The target is a volume per atom of 23.84 Å³ for Zn2TeS (P3m1), with a tolerance of 0.01 Å³. Runs with PET-MAD-S 1.6 in UPET are made at different values of the strain along [1-100] under uniaxial stress until it is met. No settings other than -2.25, -1.5, -0.75 and 0 % can be run.

At 0 %, the first calculation gives 23.93 Å³. So far the value is too high. The relevant fact is that stretching a crystal usually gives it more volume. Accordingly, -1.5 % is tried next. Its result is 23.76 Å³.

A linear estimate from the last two results points to about -0.79 %. The closest setting that can be used is -0.75 %. It yields 23.85 Å³. The target of 23.84 Å³ is thus met within the tolerance. The search ends after three runs.